This entry determines the biaxial strain in the (0001) plane at which MgI2O6 (P3) attains a minimum direct gap of 3.389 eV, within a tolerance of 0.007 eV. The calculations use PBE+D3(BJ) and were run in VASP 6.6.1. Calculations can be performed only at the following settings: -1.6, -0.8, 0, +0.8 and +1.6 %.

At 0 %, the starting point, the result is 3.462 eV.

The result lies above the target. To establish which way to move, a second run is made at +1.6 %, yielding 3.530 eV.

According to a straight line through the last two points, the target lies at about -1.72 %. Of the available settings, -1.6 % is nearest. It yields 3.388 eV.

It agrees with the target of 3.389 eV within the tolerance, which concludes the search.